The question for Li2P3 (C2/m) is at which pressure its density reaches 2.050 g/cm³, within 0.010 g/cm³. I am answering it with PBE+D3(BJ) calculations in VASP. My runs are restricted to 0, 1.5, 3, 4.5 and 6 GPa.

I started at 0 GPa, which gives 1.982 g/cm³. The value so far was too low. Since pressure raises the density, I moved to 3 GPa, on the side this points to, and obtained 2.106 g/cm³. Fitting a line to the last two runs puts the target at about 1.6 GPa, so I went to 1.5 GPa as the nearest setting. It gives 2.047 g/cm³. This result lies within the tolerance, and I ended the search at this point.